# Screening of crystals that contain thallium by mean nearest-neighbour distance

Which of 13 crystals that contain thallium has a mean nearest-neighbour distance of 2.7053 Å, within 0.0400 Å? The mean nearest-neighbour distance is calculated for one candidate at a time, with PBE in VASP.

Below, the mean atomic mass, already known for every candidate, is listed.

```
candidate	mean atomic mass (u)
Sr2TlAgO4 (P4/mmm)	68.94
TlPt2S3 (P-3m1)	115.12
InTl2SbS4 (I-42m)	96.70
Tl2IBr (P4/mmm)	153.89
Tl2SnPbI6 (P4/mmm)	149.61
In2Tl (P6/mmm)	144.67
AlTlNi2 (P4/mmm)	87.19
YTlSeS (R3m)	101.08
Mg10GaTl (C2)	43.10
TlCdI3 (Cmcm)	139.50
Tl2CuPb2O6 (I4/mmm)	89.34
TlSe (I4/mcm)	141.68
InTlBrCl (P4mm)	108.64
```

Among crystals that contain thallium, a higher mean atomic mass has mostly been found together with a larger mean nearest-neighbour distance in earlier results, and the selection was guided accordingly.

Sr2TlAgO4 is calculated first. A mean nearest-neighbour distance of 2.2494 Å is obtained.

A crystal with a higher mean atomic mass is required, as the last value is too low. YTlSeS, whose mean atomic mass is 101.08 u, yields 2.9188 Å.

The straight line through the two latest results indicates a mean atomic mass of about 90.83 u. Among those left, Tl2CuPb2O6, at 89.34 u, is nearest. It yields 2.1184 Å.

A straight line through the last two results puts the target at a mean atomic mass of about 97.95 u. Of the remaining candidates, InTl2SbS4 comes closest (96.70 u), and it gives 2.6885 Å.

The target of 2.7053 Å is matched within the tolerance by this crystal, and the search was closed after four runs.